### Search for a specific formation energy among crystals of space group P4/mmm

Among 13 crystals of space group P4/mmm, I looked for one with a formation energy of -0.62 eV/atom (within 0.10 eV/atom), calculating candidates one by one with PBEsol in CP2K.

From earlier calculations, the mean nearest-neighbour distance is already available for all candidates:

| candidate | mean nearest-neighbour distance (Å) |
|---|---|
| TiIrSi2 | 2.6359 |
| BaSrZr2O6 | 2.2617 |
| BaSrTi2O6 | 2.1279 |
| BaSrHf2O6 | 2.2224 |
| HfZn2Ga | 2.7871 |
| Ti2ZnPd | 2.7017 |
| YGaN2 | 2.3118 |
| KLaSn2O6 | 2.2105 |
| TaNbMo2 | 2.7732 |
| Sr2NbSbO6 | 2.2136 |
| SrCaO2 | 2.4889 |
| NaLaHf2O6 | 2.1812 |
| Ti2CN | 2.1242 |

For crystals of space group P4/mmm, previous results indicate that the mean nearest-neighbour distance and the formation energy tend to rise together: where the mean nearest-neighbour distance is larger, the formation energy is mostly higher as well. This informs the order of candidates.

The calculation for KLaSn2O6, the first candidate, gives -2.02 eV/atom.

The value is too low. Moving to a larger mean nearest-neighbour distance, the next candidate was SrCaO2, with 2.4889 Å, and it gave -2.87 eV/atom.

The rule of thumb failed for SrCaO2, whose result lies further from the target. Clearly the mean nearest-neighbour distance is not the only influence. Since the result is below the target, I chose a crystal with a larger mean nearest-neighbour distance, namely HfZn2Ga (2.7871 Å), which gave -0.41 eV/atom.

A linear estimate from the last two results points to a mean nearest-neighbour distance near 2.7616 Å. The closest remaining candidate is TaNbMo2, at 2.7732 Å, which gives -0.17 eV/atom.

Contrary to the expected trend, TaNbMo2 took the result further from the target. The mean nearest-neighbour distance alone does not decide the outcome. Since the result is above the target, I chose a crystal with a smaller mean nearest-neighbour distance, namely Ti2ZnPd (2.7017 Å), which gave -0.37 eV/atom.

Draw a straight line through the last two points. It reaches the target at a mean nearest-neighbour distance of roughly 2.6123 Å. TiIrSi2, at 2.6359 Å, is the closest match left. It gives -0.56 eV/atom.

With this result, the crystal sought has been found, after six runs.